We now ask which of 12 crystals of space group F-43m has a maximum atomic spin moment of 2.9 μB, within 0.1 μB, calculating the maximum atomic spin moment for one candidate at a time with PBE+U in VASP 6.6.1.

Each candidate's volume per atom is already available from earlier calculations, and the table below sets these values out.

```
candidate  volume per atom (Å³)
FeAg4F7                   18.85
CrNi4GeO8                 10.29
Eu4MgRh                   33.92
Na4FeF7                   17.35
Cr4CdCoO8                 11.46
MnFeNi4O8                 10.52
Na4CrF7                   17.26
Mn4ZnFeO8                 11.39
MnCu4F7                   15.79
Mn4CdFeO8                 12.00
MnCoNi4O8                 10.37
Ni4GeSnO8                 10.89
```

Our choice is guided by earlier results for crystals of space group F-43m, in which a larger volume per atom mostly went along with a larger maximum atomic spin moment.

The search opens with Na4FeF7, whose calculated maximum atomic spin moment is 4.5 μB.

As the last result is too high, we pick CrNi4GeO8, whose volume per atom of 10.29 Å³ is smaller, and find 1.8 μB.

If we draw a straight line through the last two results, the target falls at a volume per atom of roughly 13.17 Å³. The closest remaining candidate is Mn4CdFeO8, at 12.00 Å³, which yields 4.2 μB.

A straight line through the last two results puts the target at a volume per atom of about 11.07 Å³. Of the crystals left, Ni4GeSnO8 comes nearest, with 10.89 Å³, and it gives 1.8 μB.

To raise the result, a candidate with a larger volume per atom is selected: Cr4CdCoO8 (11.46 Å³), giving 3.0 μB.

This crystal thus meets the target of 2.9 μB within the tolerance, and the search is complete after five runs.